Adjusting the share of Sn replaced by Ge to set the mean nearest-neighbour distance of Si3Sn3N8 (Pm)

Calculations with r2SCAN in VASP were made to find at which share of Sn replaced by Ge the mean nearest-neighbour distance of Si3Sn3N8 (Pm) would come to 1.8129 Å, with a tolerance of 0.0030 Å. Calculations could be performed at 0, 33.3, 66.7 and 100 %, and at these settings alone.

The first run, at 33.3 %, gave 1.7847 Å. As the result lay below the target and the direction was not yet known, a second run was made at 66.7 %. This gave 1.7717 Å. The last step had gone the wrong way, so the next run was made on the other side, at 0 %. It gave 1.8131 Å. With this value inside the tolerance, the search was complete after three runs.